**Finding the thickness of a hydrogen-capped film with (100) faces that gives Si3Sn (Pmn2_1) a target band gap**

For Si3Sn (Pmn2_1), the goal is a band gap of 0.91 eV within 0.05 eV, and WC calculations in SIESTA 5.4.2 are used to find the thickness of a hydrogen-capped film with (100) faces that achieves it. Only the settings 4, 6, 8.1 and 10.1 Å were available for the calculations, and any answer must be drawn from them.

We begin at 8.1 Å, which yields 1.10 eV. This is too high, and a single run does not show which way to go, so a second run is made at 4 Å. It gives 1.97 eV. The last step went the wrong way, so the next run is at 10.1 Å, on the other side. It gives 0.94 eV. The value is therefore acceptable, and the search concludes after three runs in total.